We look for the biaxial strain in the (001) plane at which the volume per atom of MoGe2 (I4/mmm) reaches 15.282 Å³, within 0.020 Å³, and answer this with PET-MAD-S 1.6 calculations in UPET. At present the workflow accepts just the settings -1, -0.5, 0, +0.5 and +1 %.

The first result is 15.020 Å³, at 0 %. The current value is too low, and stretching a crystal usually gives it more volume. The next run therefore uses +1 % and returns 15.273 Å³. The result matches 15.282 Å³ within the tolerance, and the search stops after two runs.